The aim is to identify which of 11 crystals of four elements has a minimum direct gap of 4.1 eV, to within 0.2 eV. The minimum direct gap is calculated with r2SCAN in GPAW, one candidate at a time. For each candidate, the formation energy has been determined in previous calculations, as summarised in the table below.

```
candidate	formation energy (eV/atom)
NaCNO (R3m)	-1.056
LaYSc2O6 (R32)	-3.787
MgSnB2O6 (R-3)	-2.516
ZnBeSn2As4 (I-4)	-0.262
Hf4ZnCdO10 (Amm2)	-3.134
MgSiSb2O8 (Amm2)	-1.726
MgCd7Se2S6 (P3m1)	-0.902
Rb2AgSbBr6 (Fm-3m)	-1.305
YScSi2O7 (C2)	-3.439
Mg3Zn2CdTe6 (Pm)	-0.794
LuMgCuAs2 (P3m1)	-0.928
```

In selecting candidates, use is made of the observation, based on earlier results for crystals of four elements, that a higher formation energy is mostly associated with a smaller minimum direct gap. Starting with MgSiSb2O8, the calculated minimum direct gap is 1.9 eV. To raise the result, a candidate with a lower formation energy is selected, namely Hf4ZnCdO10 (-3.134 eV/atom). It yields 4.2 eV. This crystal is therefore the one that was sought, and the search ends after two runs.